The aim is to find, among 8 silver-doped crystals that contain silicon, one with a substitution energy of 1.6 eV, within 0.1 eV. Candidates are calculated one after another with PET-OMAD-S in UPET. Previous calculations provide the distance to the site's neighbours for all candidates:

| candidate | crystal structure | defect | mean distance to neighbours (Å) |
|---|---|---|---|
| LaRu2Si2 | I4/mmm | Ag-doped, cell of 25 atoms | 2.5169 |
| Co3RhSi4 | R3 | Ag-doped, +1.6% biaxial strain in the (0001) plane, cell of 32 atoms | 2.6390 |
| Mg2Si | antifluorite | Ag-doped, cell of 48 atoms | 2.7468 |
| ZnCu2SiTe4 | I-42m | Ag-doped, cell of 32 atoms | 2.7147 |
| Ni2Ir3RuSi3 | P3m1 | Ag-doped, cell of 36 atoms | 2.6527 |
| PdPtSi | half-Heusler | Ag-doped, cell of 24 atoms | 2.5053 |
| MgHgPtSi | P6_3mc | Ag-doped, cell of 32 atoms | 2.8214 |
| CaAl8Au4Si | P4mm | Ag-doped, cell of 28 atoms | 2.5782 |

For silver-doped crystals that contain silicon, earlier results show that the substitution energy is mostly lower where the distance to the site's neighbours is larger. This helps in choosing which candidate to try.

The first calculation, for Ag-doped Co3RhSi4, gives 3.0 eV. Too high. The search moves to a larger distance to the site's neighbours and takes Ag-doped MgHgPtSi (2.8214 Å). Its result is −0.5 eV. A linear estimate through the last two points gives a distance to the site's neighbours of about 2.7120 Å. The nearest candidate still untried is Ag-doped ZnCu2SiTe4, at 2.7147 Å, and it gives 0.7 eV. By a linear estimate from the last two results, the target lies near a distance to the site's neighbours of 2.6347 Å. The closest candidate left is Ag-doped Ni2Ir3RuSi3 (2.6527 Å). It gives 1.6 eV. That settles it: this is the crystal that was looked for.